The target is a heat capacity at 300 K of 21.2 J/(K·mol of atoms) ± 0.2 J/(K·mol of atoms). Among 12 crystals that contain scandium, candidates are calculated one by one using PET-OMAD-S (UPET 0.3.1). Known values of mean atomic mass for all candidates are as follows.

<table>
<tr><th>candidate</th><th>structure</th><th>mean atomic mass (u)</th></tr>
<tr><td>Sc4Cu3Ru</td><td>Im-3m</td><td>58.94</td></tr>
<tr><td>Sc4Ni3PdSb4</td><td>P-43m</td><td>79.11</td></tr>
<tr><td>Y3ScSb4</td><td>Pm-3m</td><td>99.84</td></tr>
<tr><td>Sc2InN3</td><td>P-3m1</td><td>41.13</td></tr>
<tr><td>ScInAg2</td><td>Heusler</td><td>93.88</td></tr>
<tr><td>ScGaIn2N4</td><td>R-3m</td><td>50.04</td></tr>
<tr><td>Sc3InN</td><td>Pm-3m</td><td>52.74</td></tr>
<tr><td>ScGa2Cu3O6</td><td>C2/m</td><td>39.25</td></tr>
<tr><td>Sc3TiRu4</td><td>Im-3m</td><td>73.38</td></tr>
<tr><td>YSc2N3</td><td>P-3m1</td><td>36.81</td></tr>
<tr><td>NaScSe2</td><td>R-3m</td><td>56.47</td></tr>
<tr><td>Sc3SnB</td><td>Pm-3m</td><td>52.88</td></tr>
</table>

Candidates are ordered using a trend found earlier for crystals that contain scandium, in which a higher mean atomic mass mostly goes with a higher heat capacity at 300 K.

For YSc2N3, the first candidate, the calculated heat capacity at 300 K is 19.8 J/(K·mol of atoms). The last value lies below the target. Moving to a higher mean atomic mass, Sc3InN (52.74 u) is calculated, and 22.0 J/(K·mol of atoms) is obtained. A straight line through the last two results places the target at a mean atomic mass of about 46.95 u. The closest remaining candidate is ScGaIn2N4 (50.04 u), which gives 21.1 J/(K·mol of atoms). This is the crystal that was sought, and the search ends.